Finding the biaxial strain in the (001) plane that gives Zr2HfTiO8 (P-42m) a chosen minimum direct gap

What biaxial strain in the (001) plane brings the minimum direct gap of Zr2HfTiO8 (P-42m) to 3.404 eV? We accept anything within 0.006 eV and find it with PBE calculations in Quantum ESPRESSO. Keep in mind that runs are possible only at -1.5, -0.75, 0, +0.75 and +1.5 %, and at no other setting.

At 0 %, our first calculation comes out at 3.394 eV. The value is below the target, and one point doesn't show us the direction. A second run at +1.5 % gives 3.344 eV. That step went the wrong way, so we go to the other side, to -1.5 %. It gives 3.456 eV. With the target between the results at -1.5 % and 0 %, the natural next step is -0.75 %, which gives 3.422 eV. The target lies between the results for -0.75 % and 0 %, which are neighbouring settings, but neither result is within the tolerance. The closest is 0 %, with 3.394 eV. A straight line between the two results reaches 3.404 eV at about -0.27 %.